We search 12 films with (110) faces for one with an ionisation energy of 7.03 eV within 0.10 eV, calculating ionisation energy with LAK in VASP 6.6.1 for one candidate at a time. Crystal structures were relaxed beforehand with r2SCAN.

The band gap of the candidates, known from previous calculations, is listed below.

\begin{tabular}{lrrr}
\hline
candidate & crystal structure & film & band gap (eV) \\
\hline
HgS(110) & zinc blende & 22.9 Å & 0.49 \\
RbNaF2(110) & P4/mmm & 13.2 Å & 5.22 \\
ScNiSb(110) & half-Heusler & 12.8 Å & 0.21 \\
SnPbTe2(110) & P4/mmm & 12.7 Å & 0.73 \\
LiCl(110) & rock salt & 8.9 Å & 5.69 \\
AlN(110) & zinc blende & 9.3 Å & 3.17 \\
ZnS(110) & zinc blende & 3.9 Å & 3.42 \\
SrCaTe2(110) & P4/mmm & 19.4 Å & 2.28 \\
Nb2O5(110) & C2/m & 11.0 Å & 2.85 \\
SrSe(110) & rock salt & 13.2 Å & 2.39 \\
SnSeS(110) & Imma & 8.0 Å & 1.20 \\
ZnTe(110) & zinc blende & 4.3 Å & 2.72 \\
\hline
\end{tabular}

Previous results for films with (110) faces establish a tendency for the ionisation energy to be higher where the band gap is larger. The search makes use of this. The first calculation, for SnPbTe2(110), yields 4.09 eV. The last value lies below the target. Moving to a larger band gap, LiCl(110) (5.69 eV) is calculated, and 7.07 eV is obtained. The crystal therefore matches the target of 7.03 eV within tolerance, after two runs.